Using vdW-DF3-opt1 in Quantum ESPRESSO, I searched for the strain along [001] under uniaxial stress at which Mg2AsP7 (P1) has a band gap of 0.313 eV, within 0.005 eV. For the structures I relied on a prior relaxation with HSE06. My runs can be set up at -3, -2, -1 and 0 % and nowhere else.

At -1 %, the first run gives 0.379 eV. Since the result is too high and one run cannot show the direction, I ran a second calculation at -2 %. The result is 0.347 eV. Taking the last two runs and joining them by a straight line gives about -3.1 % for the target. Running -3 %, the closest available, gives 0.313 eV. This is within the tolerance, so I ended the search here.